A search of crystals that contain germanium for a prescribed band gap

Among 15 crystals that contain germanium, we seek a crystal whose band gap equals 2.418 eV to within 0.080 eV. Candidates are calculated one after the other with PBE+D3(BJ), using the unnamed plane-wave code. From earlier calculations, the mean nearest-neighbour distance of the candidates is as follows.

```
candidate,structure,mean nearest-neighbour distance (Å)
Hf3GeO8,C2/m,1.990
GeSO,P4/nmm,2.264
SiGeP2,Cm,2.305
GeSeS,P2/m,2.474
GeSnSe3S,Cm,2.545
SiGeP2,P3m1,2.294
GeSe2,Ibam,2.393
ScInGeS,P3m1,2.591
GeSnSe2S2,Pm,2.528
SiGeS4,Pbcm,2.194
La3YGe2I4,Pm,3.079
GeSnSe2S2,P3m1,2.565
GeS2,P4_2/nmc,2.251
GeSn3S8,I-42m,2.354
Ge3Se2S4,P-3m1,2.468
```

The selection relies on a trend found earlier for crystals that contain germanium: a larger mean nearest-neighbour distance mostly accompanies a smaller band gap.

The search begins with Ge3Se2S4. Its band gap is 0.000 eV. The value lies below the target. Choosing a smaller mean nearest-neighbour distance, the next candidate is Hf3GeO8 at 1.990 Å, giving 2.384 eV. This crystal is therefore the one sought, and the search ends.